The task is to find the biaxial strain in the (10-10) plane that brings the phonon-limited resistivity at 300 K of Nb2AlC (P6_3/mmc) to 15.14 μΩ cm. A deviation of up to 0.10 μΩ cm is accepted. We use PBEsol in the unnamed plane-wave code. The calculations can be done at -4.5, -3, -1.5 and 0 % only.

We start at 0 %. The result is 16.22 μΩ cm. The search started from an extreme setting. That run gave a value that was too high. All remaining settings therefore lie on one side. The next choice was −1.5 %, which gave 15.08 μΩ cm. This matches the target within the tolerance, so the search ends after two runs.